**Finding a target band gap in crystals of space group C2**

Which of 14 crystals of space group C2 has a band gap of 3.754 eV, within 0.200 eV? We calculate the band gap one candidate at a time with PBE in CP2K. Before the calculations, the structures were relaxed with PBEsol. The mean atomic mass of each candidate is already known:

| candidate | mean atomic mass (u) |
|---|---|
| Si3CO8 | 18.69 |
| TaNb3N4 | 64.46 |
| Tl2CuAgSn4P8 | 81.43 |
| LaYTa2O8 | 59.81 |
| Mg3Zn2HgO6 | 41.69 |
| LaYTaNbO8 | 52.47 |
| Ga3In2As3N2 | 69.16 |
| SiO2 | 20.03 |
| LaLuTa2O8 | 66.98 |
| Si4Ge | 36.99 |
| AgAuSn6Bi2 | 143.51 |
| Nb4P4SeS3 | 55.89 |
| KCrAs2O7 | 32.08 |
| ZrHfMo2N4 | 64.71 |

Earlier results for crystals of space group C2 show that a higher mean atomic mass mostly goes with a smaller band gap. This guides the choice. First candidate: Si3CO8, with 6.351 eV. This is too high, so we pick a crystal with a higher mean atomic mass: LaYTaNbO8, at 52.47 u. It gives 3.633 eV. LaYTaNbO8 meets the target with 3.633 eV. The search took two runs.